# Candidate search for a given substitution energy among arsenic-doped crystals

Target: a substitution energy of 1.08 eV, within 0.20 eV, among 13 arsenic-doped crystals. Candidates are calculated one at a time with r2SCAN in the unnamed plane-wave code. Distance to the site's neighbours from earlier calculations, by candidate:

```
candidate   crystal structure                             defect  mean distance to neighbours (Å)
TiPt3Si4                   Pm         As-doped, cell of 32 atoms                            2.686
CaO                 rock salt         As-doped, cell of 32 atoms                            2.650
Ta2WMoP4                 Amm2         As-doped, cell of 24 atoms                            2.552
TaW3Si8                I4/mmm         As-doped, cell of 24 atoms                            2.668
MnCN2                    R-3m         As-doped, cell of 32 atoms                            1.716
Co2NiSi6                P-3m1         As-doped, cell of 36 atoms                            2.328
Zr5Si3               P6_3/mcm         As-doped, cell of 32 atoms                            2.953
Hf3Si2                 P4/mbm         As-doped, cell of 30 atoms                            2.761
CuInS2                  P-4m2         As-doped, cell of 32 atoms                            2.448
Ga2Se2S                  Imm2         As-doped, cell of 45 atoms                            2.413
TaSn2Se3S3                  –  As-doped, sheet, cell of 27 atoms                            2.616
Bi3SbSe3               P2_1/m         As-doped, cell of 28 atoms                            2.948
Hf2Ge                  I4/mcm         As-doped, cell of 24 atoms                            2.792
```

For arsenic-doped crystals, earlier results indicate that substitution energies mostly fall as distances to the site's neighbours rise. Candidates are chosen accordingly. First candidate: As-doped TiPt3Si4. Its substitution energy is 0.39 eV. The value is too low. As-doped Ta2WMoP4, with a smaller distance to the site's neighbours of 2.552 Å, comes next and gives 0.95 eV. With a target of 1.08 eV, this crystal meets the criterion, and no further crystals are needed.